Our question is this: which pressure brings the density of MgB2Br8 (P-3m1) to 4.884 g/cm³, to within 0.070 g/cm³? To find out, we run calculations with PET-OMat-S+D3(BJ) in UPET. We can only run the calculations at the following settings: 0, 2, 4 and 8 GPa. Values in between are not available.

For a start, we try 0 GPa, which gives 3.434 g/cm³. The value so far is too low. Since pressure raises the density, the next run uses 2 GPa, and it gives 4.207 g/cm³. The linear estimate from the last two runs is about 3.8 GPa. The closest setting we can use is 4 GPa, which gives 4.516 g/cm³. A linear estimate based on the last two runs points to about 6.4 GPa. At 8 GPa, the nearest available setting, the result is 4.914 g/cm³. We have hit the target of 4.884 g/cm³ closely enough, so no more runs are needed. In total the search took four runs.